Task: find the strain along [111] under uniaxial stress at which the volume per atom of Li2Te (antifluorite) reaches 22.858 Å³ within 0.030 Å³, using PET-MAD-S 1.6 calculations in UPET 0.3.1. Runs can be made at -1.2, 0, +1.2 and +2.4 % only.

First, at +2.4 %, the result is 23.206 Å³. So far the value is too high, and stretching a crystal usually gives it more volume. This points to +1.2 %, giving 23.025 Å³. A linear estimate puts the target at about +0.1 %, so 0 % is next and gives 22.837 Å³. This matches 22.858 Å³ within the tolerance. The search ends after three runs.